Which biaxial strain in the (0001) plane brings the density of Al2GaIn2N5 (R3m) to 5.804 g/cm³? We accept anything within 0.020 g/cm³. To find out, we run PBEsol in VASP 6.6.1. Nothing between the listed points is computed. The available settings are -2.4, -1.2, 0, +1.2 and +2.4 %.

The search begins at 0 %, which gives 5.587 g/cm³.

The value came out too low. What we know is that stretching a crystal usually lowers its density. So −1.2 % is the sensible next step. It gives 5.690 g/cm³.

Use the last two points for a linear estimate. That gives about −2.5 %. The available setting nearest to it is −2.4 %, with 5.796 g/cm³.

That is close enough to the target. The search took three runs.